For RuOsB4 (Pmm2), the biaxial strain in the (001) plane is sought at which the in-plane stress equals 11.6 GPa within 1.0 GPa. All runs use PBEsol in VASP. Calculations are available only at the following settings: -2, -1, +1 and +2 %.

The first run, at −1 %, gives −7.2 GPa. Given that more stretching needs more tensile stress, and that the present result is too low, the search continues with +2 %. The value there is 12.3 GPa. The search is complete after two runs, since the result lies within the tolerance.